For Al3Ga2InN6 (P3m1), the biaxial strain in the (10-10) plane is sought at which the mean nearest-neighbour distance comes to 1.903 Å (within 0.001 Å). Calculations with r2SCAN in the unnamed code were used for this. Calculations can be carried out at -2.4, -1.6, -0.8 and 0 % only.

At 0 %, a value of 1.920 Å is obtained. The value so far is too high. Since stretching a crystal usually moves its atoms apart, the next run uses -0.8 %, which gives 1.912 Å. The linear estimate based on the last two points is about -1.70 %. Since -1.6 % is the nearest setting that can be used, it was run next and yields 1.903 Å. The result is close enough to the target of 1.903 Å, and three runs were needed in total.